Worked example: a target effective electron mass among crystals that contain iodine

Task: search 11 crystals that contain iodine for an effective electron mass of 0.49 mₑ within 0.02 mₑ, running PBE in CP2K 2026.2 for one candidate at a time. Start from band gap, known for each candidate from earlier calculations.

```
candidate	structure	band gap (eV)
Cs2LiPb3I9	P-3m1	1.430
PbBIF4	F-43m	2.500
Cs2RbSn3I9	P-3m1	0.431
Cs4SnPb3I12	Pm	2.218
Y3C2I	P-3m1	0.325
CsCu2I3	Cmcm	1.805
Ba2SbI	P3m1	1.538
Sr2I2O	Cmmm	2.541
Li4AgI5	R-3m	2.653
TlPbI3	cubic perovskite	1.334
LiBiI4	Imma	1.598
```

For crystals that contain iodine, earlier results show that those with a larger band gap mostly have a larger effective electron mass, so the choice follows band gap.

The first candidate is PbBIF4, with an effective electron mass of 1.15 mₑ. Too high, so the next pick has a smaller band gap: Cs2RbSn3I9, 0.431 eV, giving 0.09 mₑ. A linear estimate places the target at about 1.212 eV in band gap. Of the remaining crystals, TlPbI3 (1.334 eV) is nearest. Result: 0.16 mₑ. Since the value is too low, Cs4SnPb3I12 follows, its band gap being larger at 2.218 eV. It yields 0.58 mₑ. By a straight line through the last two points, the target needs a band gap near 2.029 eV. CsCu2I3, with 1.805 eV, is closest among the rest and yields 0.28 mₑ. The results so far and the rule guiding the search place the band gap of the wanted crystal between 1.805 eV and 2.218 eV. No untried candidate lies in this range, so the search ends without a match. The closest result was that of Cs4SnPb3I12, at 0.58 mₑ.